Searching crystals of three elements for a given effective electron mass

This page records a search among 11 crystals of three elements for an effective electron mass of 0.359 mₑ (tolerance 0.010 mₑ). Each candidate was calculated individually with PBEsol+D3(BJ) as implemented in VASP. The geometries were taken from an earlier relaxation performed with r2SCAN. The following table lists the minimum direct gap of each candidate, taken from earlier calculations.

| candidate | minimum direct gap (eV) |
|---|---|
| InAlSb2 (I-42d) | 0.476 |
| AlInP2 (I-42d) | 1.577 |
| SrGa2Se4 (Cccm) | 1.878 |
| Ga7As6P (R3) | 0.592 |
| SrCa2As2 (P-3m1) | 1.660 |
| SrAl2Se4 (Cccm) | 2.961 |
| GaAlAs2 (Cm) | 0.841 |
| SrIn2Se4 (Cccm) | 1.716 |
| AlInAs2 (I-42d) | 0.708 |
| Al3InO6 (R-3) | 3.906 |
| GaIn3S6 (R3) | 0.500 |

The selection is guided by earlier results for crystals of three elements: in these, a larger minimum direct gap mostly goes with a larger effective electron mass.

Starting with AlInP2, the result is 0.338 mₑ. As the result falls short of the target, the search moves to a larger minimum direct gap. The next candidate, SrIn2Se4 (1.716 eV), yields 0.193 mₑ. Contrary to the rule of thumb, the result for SrIn2Se4 moved away from the target, so the minimum direct gap is evidently not the only factor. The search continues. The next candidate is SrAl2Se4, selected for its larger minimum direct gap of 2.961 eV, since the previous value was too low. Its result is 0.207 mₑ. The value lies below the target. Al3InO6, whose minimum direct gap is larger at 3.906 eV, is therefore calculated next and gives 0.368 mₑ. Since the value is within the tolerance, this crystal is identified as the one sought, and no further candidates need to be examined.